# The strain along [0001] under uniaxial stress at which LuSc3Al2Ga2O12 (R3) reaches the band gap I was after

For LuSc3Al2Ga2O12 (R3), I searched for the strain along [0001] under uniaxial stress that sets its band gap to 5.82 eV, within 0.01 eV, using r2SCANh in the unnamed code. Before these calculations, I had relaxed the crystal structures with PBE. Only the following settings could be computed: -1.2, 0, +1.2 and +2.4 %.

My first run, at 0 %, gives 5.90 eV. Since the value is too high and one run cannot show the direction, I added a run at -1.2 %. It gives 5.97 eV.

The linear estimate from the last two runs is about +1.4 %. The nearest setting I can use is +1.2 %, which gives 5.82 eV. This is within the tolerance, so the search is over.